Which of 12 crystals that contain vanadium has a formation energy of -1.594 eV/atom, within 0.100 eV/atom? I calculate the formation energy candidate by candidate with PBE in Quantum ESPRESSO. The mean atomic mass is already known for each candidate:

\begin{tabular}{lrr}
\hline
candidate & structure & mean atomic mass (u) \\
\hline
VNiPt & Imm2 & 102 \\
TaNbV2O8 & C2/m & 42 \\
TaVH & Fdd2 & 78 \\
HfVNiSi2 & I-4m2 & 69 \\
TaVC2 & P2/m & 64 \\
V4SeS7 & R3m & 42 \\
HfTi2VN4 & P2/m & 48 \\
LiV2O4 & P2/m & 25 \\
V3Sn & Pm-3n & 68 \\
Nb2VCN2 & P-6m2 & 46 \\
Sr2ScVO6 & P4/mmm & 37 \\
Li2VInO4 & P2/m & 30 \\
\hline
\end{tabular}

I guide the choice by a trend seen in earlier results for crystals that contain vanadium: those with a higher mean atomic mass mostly have a higher formation energy. I begin with TaNbV2O8 and obtain a formation energy of -2.525 eV/atom. Since the result falls short of the target, I choose V3Sn, with a higher mean atomic mass of 68 u. It yields -0.066 eV/atom. A straight line through the last two results puts the target at a mean atomic mass of about 52 u. Among the remaining candidates, HfTi2VN4 comes nearest (48 u). It gives -1.526 eV/atom. This is the crystal sought. The search is complete.